**Finding the biaxial strain in its plane that gives PtSnSe4 (single layer) a chosen band gap**

The question is which biaxial strain in its plane brings the band gap of PtSnSe4 (single layer) to 1.16 eV, within 0.01 eV. Calculations with r2SCAN in GPAW 26.7.0 answer it. The set of possible settings is limited to 0, +0.5, +1 and +2 %.

The search starts at +0.5 %. The result is 1.08 eV. The value is too low, and one run gives no direction. So the next run is at +1 %. It gives 1.11 eV. A straight line through the last two runs reaches the target near +1.83 %. The nearest available setting is +2 %. It gives 1.16 eV. This matches the target within the tolerance. The search ends here.